### Al2Ru (Fddd): the density as a function of the strain along [100] under uniaxial stress

This search looks for the strain along [100] under uniaxial stress at which the density of Al2Ru (Fddd) equals 6.326 g/cm³, with a tolerance of 0.007 g/cm³. The calculations are done with r2SCAN in VASP 6.6.1. Results can be obtained at -2, -1, 0, +1 and +2 %, but not at intermediate settings.

A first calculation at 0 % yields 6.250 g/cm³.

It is established that stretching a crystal usually lowers its density. With the value so far too low, the search continues at -2 %. The result is 6.324 g/cm³.

With the target at 6.326 g/cm³, the result falls within the tolerance. The search therefore stops.